We looked for the share of As replaced by P at which CaAs3 (C2/m) has a density of states near the Fermi level of 0.12 states/eV per atom, to within 0.01 states/eV per atom, using optB88-vdW in CP2K. Calculations could be set up at 0, 16.7, 66.7, 83.3 and 100 % and at no other settings.

The search began at 100 %. The result was 0.05 states/eV per atom. After the first run at the end of the range gave too low a value, the only settings left were on one side of it. We ran 83.3 % next. The result was 0.07 states/eV per atom. This moved toward the target without reaching it, so we continued to 16.7 %. The result was 0.12 states/eV per atom. With that, the target was met and the search was closed.